For Al2Ga2InAs5 (I-4m2), runs with PBEsol in VASP 6.6.1 search for the biaxial strain in the (001) plane that brings the mean nearest-neighbour distance to 2.4855 Å, within 0.0010 Å. At settings other than 0, +1, +2 and +3 %, no runs can be done.

At +2 %, the first run gives 2.4949 Å.

Next is 0 %, chosen because stretching a crystal usually moves its atoms apart and the value so far is too high. It gives 2.4776 Å.

A straight line through the last two runs reaches the target at about +0.9 %. The nearest available setting, +1 %, gives 2.4862 Å.

Target reached: +1 % gives 2.4862 Å, close enough to 2.4855 Å, after three runs in all.

Run log, in chronological order:

```
strain (%)  mean nearest-neighbour distance (Å)
2                                        2.4949
0                                        2.4776
1                                        2.4862
```